### Picking a crystal by its formation energy among crystals that contain titanium

The goal: among 11 crystals that contain titanium, find a formation energy of -2.6097 eV/atom. Within 0.0900 eV/atom is fine. The formation energy comes from PBE+rVV10L, run in VASP, candidate by candidate. Here is what earlier calculations give for the volume per atom of each candidate.

| candidate | structure | volume per atom (Å³) |
|---|---|---|
| TiWGe | I4mm | 15.575 |
| Ti2SeS3 | P3m1 | 20.201 |
| Sr2HfTiO6 | P4mm | 13.153 |
| TiRuPb2O6 | I4/m | 12.269 |
| TiSn2Te6 | P-3m1 | 30.026 |
| Ba2TiRuO6 | Fm-3m | 12.870 |
| TiSn2S6 | P-3m1 | 22.276 |
| TiSn2Se6 | P-3m1 | 25.273 |
| TiTeO | P3m1 | 18.906 |
| Sr2TiRuO6 | I4/m | 12.139 |
| TiCu4S4 | I-42m | 17.337 |

Earlier results on crystals that contain titanium tell us something. Volumes per atom and formation energies mostly rise together there. A larger volume per atom points to a higher formation energy. That guides the search.

The first run is Ti2SeS3, and it gives -1.1645 eV/atom.

Too high. So next we want a smaller volume per atom. That's Sr2TiRuO6, at 12.139 Å³. It gives -2.5661 eV/atom.

That is close enough to -2.6097 eV/atom. We are done after two runs.